At which pressure does the lattice parameter c of In6Se7 (P2_1/m) come to 17.4032 Å, within 0.0300 Å? Runs with PET-MAD-S 1.6 in UPET were made to find out. No runs were possible between or beyond the listed settings, which were 0, 1, 2 and 3 GPa.

A first run at 0 GPa gave 17.9339 Å. With the value so far too high, the search moved to the side indicated by the physics, because pressure usually shortens the lattice parameters. The run at 2 GPa gave 17.5409 Å. From the last two runs, a linear estimate pointed to about 2.7 GPa. At 3 GPa, the nearest setting available, the result was 17.3961 Å. This was within the tolerance, and the search ended after three runs.